Which biaxial strain in the (001) plane gives Al2GaInO6 (Cm) a minimum direct gap of 2.68 eV, within 0.01 eV? We address this with LDA calculations in ABINIT 10.8.3. Calculations are available only at -1, -0.5, 0, +0.5 and +1 %.

Our first run uses 0 % and returns 2.72 eV.
The result lies above the target. A second run at -0.5 % is needed to find the direction. It yields 2.75 eV.
The last two runs define a straight line. This line meets the target at about +0.67 %. We use +0.5 %, the nearest available setting, and obtain 2.68 eV.
This agrees with the target within the tolerance, and the search ends.